# Searching among crystals that contain indium for a crystal with a target effective hole mass

Which of 11 crystals that contain indium has an effective hole mass of 1.7 mₑ, within 0.1 mₑ? The effective hole mass is calculated for one candidate at a time with RPBE in GPAW 26.7.0. All calculations start from structures that were relaxed earlier with PBEsol.

For each candidate, the table lists the band gap obtained in earlier calculations.

| candidate | structure | band gap (eV) |
|---|---|---|
| CrIn2O6 | P-31m | 0.518 |
| ScAlGa4In2Se12 | P1 | 0.726 |
| YAl2Ga4InN8 | Cm | 1.760 |
| Al2GaIn3As3P3 | Cm | 0.664 |
| Al5Ga2InSb2As6 | Pm | 0.729 |
| Al3InSb2As2 | Pm | 0.748 |
| AlGa2In3As3P3 | Cm | 0.370 |
| AlInAs2 | R3m | 0.719 |
| InAlN2 | P3m1 | 1.004 |
| AlInAsN3 | P2_1 | 1.315 |
| AlInBN3 | P2_1 | 2.400 |

Among crystals that contain indium, a larger band gap has mostly gone together with a larger effective hole mass in earlier results. The search uses this as a guide.

The first run is for YAl2Ga4InN8 and gives 2.3 mₑ.

Because the last result exceeds the target, AlInAsN3 is taken next for its smaller band gap of 1.315 eV. Its result is 1.7 mₑ.

The result matches the target of 1.7 mₑ within the tolerance, and this crystal is the one sought. The search ends after two runs.